The question is which of 14 crystals that contain indium reaches a formation energy of -0.40 eV/atom, within 0.07 eV/atom. I compute the candidates one by one with MACE-MPA-0+D3(BJ) in MACE 0.3.16.

For each candidate, the mean nearest-neighbour distance is available from earlier calculations:

| candidate | mean nearest-neighbour distance (Å) |
|---|---|
| Y2Sc3InN6 (Cm) | 2.281 |
| In4SeS3 (R3m) | 2.566 |
| GaInTeSe (P-3m1) | 2.631 |
| GaInSe2 (R3m) | 2.573 |
| InAgP2O6 (C2) | 1.726 |
| In4Se3S (Cm) | 2.613 |
| AlIn2Si3C3N3 (P31m) | 1.879 |
| In2SeS (P6_3mc) | 2.597 |
| InSe (Pnnm) | 2.661 |
| ScInCu2O4 (P2/m) | 1.919 |
| Ga2In2As3N (Pm) | 2.290 |
| AlGaIn2O6 (P-3m1) | 1.970 |
| LiIn2AuSe4 (I-4) | 2.527 |
| In3AsP2 (P6_3mc) | 2.574 |

Among crystals that contain indium, those with a larger mean nearest-neighbour distance have mostly shown a higher formation energy in earlier results. I relied on this when selecting candidates.

1. For GaInSe2, the first candidate, I get -0.54 eV/atom.
2. That is too low, so I take a crystal with a larger mean nearest-neighbour distance next: GaInTeSe, with 2.631 Å. It gives -0.38 eV/atom.

It matches the target of -0.40 eV/atom, so the search ends with this crystal.